At which pressure does Rb2S (antifluorite) reach a minimum optical phonon frequency of 95.76 cm⁻¹, within 1.00 cm⁻¹? This is answered with PBE calculations in VASP. Only the settings 0, 1.5, 3 and 6 GPa are available for calculation.

Starting at 1.5 GPa, the result is 88.21 cm⁻¹.

Too low a value results. A second run at 0 GPa is made to find the direction and gives 79.23 cm⁻¹.

A linear estimate gives about 2.8 GPa. The nearest setting that can be used is 3 GPa. It gives 95.64 cm⁻¹.

The target is met within the tolerance. The search ends with this run.

The following table gives every run described above, in the order of execution.

```
pressure (GPa)  min. optical phonon at Γ (cm⁻¹)
1.5                                       88.21
0                                         79.23
3                                         95.64
```